Task: find which of 12 crystals of space group R-3m that contain platinum has a density of 15.665 g/cm³, within 0.500 g/cm³. The density is calculated for one candidate at a time, with PBE in the unnamed plane-wave code. The search starts from the known mean atomic mass of each crystal, listed here.

| candidate | mean atomic mass (u) |
|---|---|
| K4CrPtF12 | 35 |
| FeNi4Pt2 | 97 |
| CuPt | 129 |
| Li2Ga4PtRh | 74 |
| CoPt | 127 |
| Rb4CrPtF12 | 45 |
| Ni3Pt | 93 |
| Na4CrPtF12 | 32 |
| Cs4CrPtF12 | 56 |
| In4AuPt | 142 |
| Li2Pt3SN8 | 53 |
| Cu5Pt2 | 101 |

For crystals of space group R-3m that contain platinum, earlier results show a trend: those with a higher mean atomic mass mostly have a higher density. The search uses this.

Run 1 is Na4CrPtF12. The density comes out at 3.720 g/cm³. Below target. Next candidate: CoPt, whose mean atomic mass is higher at 127 u. Result: 15.456 g/cm³. This crystal fits the target 15.665 g/cm³. The search ends here, after two runs.